# Search over strain along [001] under uniaxial stress for a target volume per atom in BeCdSi2As4 (I-4)

The task for BeCdSi2As4 (I-4) is to find the strain along [001] under uniaxial stress that brings its volume per atom to 20.95 Å³, within 0.01 Å³, using PBEsol calculations in the unnamed code. Only -2.25, -1.5, -0.75 and 0 % are available as settings for the runs.

Starting point 0 % yields 21.11 Å³.
With the value too high and the fact that stretching a crystal usually gives it more volume, -1.5 % is the next setting to run. It yields 21.00 Å³.
Fitting a straight line to the last pair of runs points to about -2.18 %. At -2.25 %, the nearest setting on offer, the result is 20.95 Å³.
That is within tolerance, so the search stops here.